This experiment determines, with LDA in Quantum ESPRESSO, the strain along [001] under uniaxial stress at which Rh (fcc) has a mean nearest-neighbour distance within 0.0020 Å of 2.6352 Å. The protocol allows calculations at -3, -2, -1 and 0 % and at no intermediate or further settings.

An initial run at 0 % returns 2.6578 Å.

At this stage the result is too high, and stretching a crystal usually moves its atoms apart. Setting -2 % is therefore run next. It gives 2.6402 Å.

Estimate (straight line through the last two runs): about -2.6 %. Next run at -3 %, nearest available. Result: 2.6319 Å.

The search ends without a match. Settings -3 % and -2 % are adjacent, and their results bracket the target of 2.6352 Å, yet both fall outside the tolerance. The closest is -3 %, giving 2.6319 Å. Linear interpolation between them places the target at about -2.6 %.